This section looks for a bulk modulus of 58.7 GPa among 12 crystals of space group Cm, with a tolerance of 4.0 GPa. Calculations use SevenNet-0+D3(BJ) in SevenNet and are done one by one.

The table below lists the formation energy of each candidate from earlier calculations.

\begin{tabular}{lr}
\hline
candidate & formation energy (eV/atom) \\
\hline
W2MoSe3S3 & -0.85 \\
Bi2TeSe2 & -0.37 \\
Hf3Se2S4 & -1.59 \\
Bi2Sb4Te7Se2 & -0.22 \\
Bi2Te2Se & -0.30 \\
Y2SiGeO7 & -3.01 \\
AlIn2AsN2 & -0.16 \\
La2SiGeO7 & -2.98 \\
HgCdTe2 & -0.23 \\
AlGa4InAs6 & -0.31 \\
Sc2SiGeO7 & -2.95 \\
Hf3SeS5 & -1.64 \\
\hline
\end{tabular}

Earlier results for crystals of space group Cm show that those with a higher formation energy mostly have a lower bulk modulus. This guides the choice. We start with Bi2TeSe2, which gives 40.5 GPa. The value is below the target, so we pick a lower formation energy. W2MoSe3S3 has -0.85 eV/atom and gives 59.4 GPa. This crystal is the one that was looked for.